This entry records a search for the biaxial strain in the (001) plane that brings the density of TaNbN2 (C2/m) to 11.35 g/cm³, with a tolerance of 0.04 g/cm³. Each run uses MACE-MPA-0 in MACE 0.3.16. Calculations are available only at -3, -1.5, 0, +1.5 and +3 %.

The search begins at +3 %, which gives 11.17 g/cm³. At this stage the result is too low. It is known that stretching a crystal usually lowers its density, so the search moved to 0 %, which gave 11.58 g/cm³.

The last two runs, joined by a straight line, reach the target at approximately +1.7 %. The next run is therefore at +1.5 %, which gives 11.37 g/cm³. This meets the target within the tolerance, so the search is complete after three runs.